This search varies the biaxial strain in the (001) plane for BaCaTi2O6 (P4mm). The target is a minimum direct gap of 2.17 eV, give or take 0.01 eV. The calculations use PBE in Quantum ESPRESSO 7.5. Calculations can be done for -2, -1, 0, +1 and +2 % and for no other setting.

First run: at -1 %, the value is 2.15 eV.

The value is too low. With one point the direction is unclear. At +1 %, the second run gives 2.07 eV.

That step was in the wrong direction. A run on the other side, at -2 %, gives 2.17 eV.

This result meets the target. The search stops after three runs.